Which of 8 sheets that contain hafnium has an ionisation energy of 6.821 eV, within 0.030 eV? We answer this one candidate at a time. Each calculation uses LAK in VASP. The crystal structures were relaxed beforehand with PBE+D3(BJ). Earlier calculations give the band gap of each candidate. The table lists these values.

\begin{tabular}{lrr}
\hline
candidate & form & band gap (eV) \\
\hline
HfSeS & 2 layers & 1.19 \\
ZrHfSe2S2 & single layer & 1.11 \\
ZrHfSeS3 & 2 layers & 1.25 \\
Hf2SnSe3S3 & 2 layers & 0.91 \\
HfS3 & 2 layers & 1.67 \\
ZrHf2S6 & 2 layers & 1.65 \\
HfS2 & 3 layers & 1.70 \\
HfSe2 & single layer & 1.05 \\
\hline
\end{tabular}

The choice rests on earlier results for sheets that contain hafnium. There, a larger band gap mostly comes with a higher ionisation energy.

The first calculation is for Hf2SnSe3S3. It yields 6.296 eV.

Too low. The next candidate needs a larger band gap. We take ZrHfSeS3, at 1.25 eV. The result is 6.425 eV.

The result lies below the target. So we move to a larger band gap. ZrHf2S6, with 1.65 eV, gives 6.817 eV.

This matches the target of 6.821 eV. The crystal sought is found after three runs.